We look for the biaxial strain in the (0001) plane at which Si3N4 (P31c) has a density of 3.16 g/cm³. A deviation of up to 0.01 g/cm³ is accepted. The calculations use LDA in VASP 6.6.1. We can run calculations at the following settings only: 0, +0.8, +1.6 and +2.4 %.

A first calculation at 0 % yields 3.20 g/cm³. At this point the value is too high. The relevant fact is that stretching a crystal usually lowers its density. This points to +0.8 % as the next setting. The run gives 3.17 g/cm³. The result falls inside the tolerance. The search is complete.